### Which of the crystals that contain arsenic has the wanted effective hole mass

Goal: an effective hole mass of 0.335 mₑ, within 0.009 mₑ, among 13 crystals that contain arsenic. The effective hole mass comes from PBE calculations in Quantum ESPRESSO 7.5, one candidate at a time. The structures used here come from earlier relaxations with PBEsol.

Earlier calculations provide the minimum direct gap for all candidates, listed here.

```
candidate	structure	minimum direct gap (eV)
Ga5SbAs2P2	I-4m2	0.50
Al2In2Sb3As	Pmm2	0.36
Al3AsP2	P3m1	2.39
Al3Sb2As	P3m1	0.43
GaAsP2Se6	P2_1	0.48
AlGaSbAs	R3m	0.43
Al5AsP4	I-4	1.96
Ga2AsP	P-4m2	1.12
Al3AsP2	Cc	1.70
GaAlAs2	P-4m2	1.07
CaMg2As2	P-3m1	1.66
AlAs	zinc blende	1.95
CaZn2As2	P-3m1	0.50
```

Earlier results for crystals that contain arsenic show that those with a larger minimum direct gap mostly have a larger effective hole mass. This guides the choice of the next candidate.

1. The first candidate is Al2In2Sb3As, and its effective hole mass comes out as 0.078 mₑ.
2. Since the value is too low, a larger minimum direct gap is needed. CaMg2As2 has 1.66 eV and gives 0.239 mₑ.
3. The value falls short, so I move to Al5AsP4, where the minimum direct gap is larger (1.96 eV). It gives 0.331 mₑ.

With this, the crystal that meets the target of 0.335 mₑ is found, and the search ends.